# Choosing strain along [11-20] under uniaxial stress to set the uniaxial stress of LaAl2B (P6_222)

The aim is to find the strain along [11-20] under uniaxial stress at which LaAl2B (P6_222) has a uniaxial stress of -1.80 GPa, to within 0.20 GPa. I use PBE in VASP. The settings I can compute are limited to -2, -1, +1 and +2 %.

I start at +2 % and obtain 2.09 GPa.

The value so far is too high. Since more stretching needs more tensile stress, I moved to -1 %, which gives -1.02 GPa.

From a straight line through the last two points, the target lies at roughly -1.8 %. I use -2 % and get -1.78 GPa.

It matches the target of -1.80 GPa within the tolerance. Search complete.